### Matching a target lattice parameter a within crystals of the CsCl type

Among 9 crystals of the CsCl type, I searched for one with a lattice parameter a of 3.482 Å, to within 0.030 Å, calculating candidates one by one with RPBE in SIESTA.

For each candidate the table gives the known mean atomic mass.

\begin{tabular}{lr}
\hline
candidate & mean atomic mass (u) \\
\hline
ScAg & 76.41 \\
SrCd & 100.02 \\
AlRu & 64.03 \\
ScAl & 35.97 \\
ScCu & 54.25 \\
ScCd & 78.68 \\
MnZn & 60.16 \\
AlNi & 42.84 \\
FeCo & 57.39 \\
\hline
\end{tabular}

For crystals of the CsCl type, earlier results suggest that the lattice parameter a is mostly larger when the mean atomic mass is higher. I pick the next candidate with this in mind. I start with MnZn, which gives 3.063 Å. That is too low, so I take a crystal with a higher mean atomic mass: ScCd, with 78.68 u. It gives 3.575 Å. Drawing a straight line through the two most recent results, the target corresponds to a mean atomic mass of roughly 75.32 u. Of the candidates left, ScAg (76.41 u) is nearest, and its result is 3.471 Å. I stop at ScAg, which gives 3.471 Å, close enough to 3.482 Å. I needed three runs.